# Tuning the density of BaZr2PbO6 (P4/mmm) by biaxial strain in the (001) plane

The question here concerns BaZr2PbO6 (P4/mmm): for what biaxial strain in the (001) plane is its density equal to 6.884 g/cm³, within 0.010 g/cm³? I address it with PBE, as implemented in Quantum ESPRESSO 7.5. Calculations are available only at the following settings: -1, -0.5, 0, +0.5 and +1 %.

The first run, at +1 %, gives 6.839 g/cm³. The search has so far produced a value that is too low. As stretching a crystal usually lowers its density, the setting to try next is 0 %. Its result is 6.938 g/cm³.

The straight line through the previous two results meets the target near +0.55 %. I chose +0.5 % as the closest setting and obtained 6.888 g/cm³. The result falls within the tolerance, and three runs were enough to reach it.